### Searching among crystals with the zinc-blende structure for a wanted lattice parameter a

Among 8 crystals with the zinc-blende structure, we look for one with a lattice parameter a of 5.70 Å, to within 0.02 Å. Calculations use optB86b-vdW in VASP 6.6.1, one candidate per run. The mean atomic masses of all candidates are available beforehand and listed here:

\begin{tabular}{lr}
\hline
candidate & mean atomic mass (u) \\
\hline
BAs & 42.9 \\
GaAs & 72.3 \\
GaF & 44.4 \\
GaSb & 95.7 \\
HgSe & 139.8 \\
HgS & 116.3 \\
BeTe & 68.3 \\
HgTe & 164.1 \\
\hline
\end{tabular}

We choose candidates with one rule in mind: in earlier results for crystals with the zinc-blende structure, those with a higher mean atomic mass mostly had a larger lattice parameter a.

For HgS, the first crystal calculated, the lattice parameter a is 5.95 Å. The last value is too high. A lower mean atomic mass points to GaSb, at 95.7 u, which gives 6.16 Å. GaSb does not follow the rule of thumb: its result lies further from the target. Other things besides the mean atomic mass matter, and the search continues. Since the result is too high, the next candidate should have a lower mean atomic mass. We take BeTe (68.3 u) and get 5.65 Å. Following a straight line through the last two points, we look for a mean atomic mass near 71.0 u. That leads to GaAs (72.3 u), with a result of 5.71 Å. The result is close enough to 5.70 Å, so we have found the crystal we were after.